This search finds the strain along [0001] under uniaxial stress for which the mean nearest-neighbour distance of SrScCu10 (P6/mmm) equals 2.5584 Å within 0.0030 Å. Calculations: PBE, GPAW. Calculations exist for -3, -1.5, 0, +1.5 and +3 % and for no other settings.

First run: -3 %, giving 2.5466 Å.
The value so far is too low. Since stretching a crystal usually moves its atoms apart, the next setting is -1.5 %. It gives 2.5600 Å.
That matches 2.5584 Å within the tolerance, and the search is done.
An interpolation between runs puts exactly 2.5584 Å at about -1.68 %.